Among 9 crystals that contain oxygen, the aim was to find one whose band gap is 1.9 eV, give or take 0.1 eV. Each candidate was calculated in turn with PBEsol, using the unnamed code.

For each candidate, the formation energy is known from earlier work, and I've listed it below.

\begin{tabular}{lr}
\hline
candidate & formation energy (eV/atom) \\
\hline
NaLiO2 (P6\_3/mmc) & -1.11 \\
ZnCd3Hg2O6 (Cm) & -0.87 \\
SrCa5GeSnO2 (Amm2) & -1.63 \\
NaLi2Rh3O6 (C2/m) & -1.23 \\
TiGeO4 (Pmmm) & -2.42 \\
In2Ge3O6 (I4/mmm) & -0.92 \\
Ce3HfO8 (C2/m) & -3.47 \\
Ce3HfO8 (P4/mmm) & -3.46 \\
ThTi2O6 (C2/c) & -3.40 \\
\hline
\end{tabular}

Among crystals that contain oxygen, a higher formation energy usually goes with a smaller band gap, at least in earlier results. That steered which candidates I picked.

I started with SrCa5GeSnO2, which came out at 0.0 eV. Being below the target, this pointed towards a lower formation energy, so I took Ce3HfO8 (C2/m) next, with a formation energy of -3.47 eV/atom, and got 2.0 eV. This crystal fits the target, so no further candidates needed checking.